We ask at which thickness of a hydrogen-capped film with (001) faces the minimum direct gap of SiGe (C2/c) reaches 0.8 eV, within 0.1 eV, and answer with PBEsol calculations in GPAW. Runs are available at 5.6, 8.3, 11.1 and 13.9 Å and at no other setting.

At 11.1 Å, the first calculation yields 1.1 eV.

The value lies above the target. With only one run, the direction is unclear, so a second run at 5.6 Å follows and gives 2.1 eV.

Since the result moves away from the target, we turn to the other side and run at 13.9 Å, which gives 0.9 eV.

That meets the target of 0.8 eV: 13.9 Å gives 0.9 eV, and the search ends after three runs.